You want to know what share of K replaced by Na brings the volume per atom of K2TeO3 (P-3) to 17.821 Å³, give or take 0.200 Å³. I find out with r2SCAN in VASP. I can run the calculations at 0, 25, 50, 75 and 100 % and at no other settings.

Starting at 0 %, I get a value of 20.090 Å³. The first run was made at an extreme of the available settings, and the value obtained was too high. Only the settings on one side therefore remain, and 25 % is taken next. It gives 18.288 Å³. That is the right direction, but not yet far enough. At 75 %, further on, I get 16.297 Å³. The target sits between what 25 % and 75 % give. I run 50 %, between them, which gives 17.732 Å³. It falls within the tolerance, which ends the search after four runs.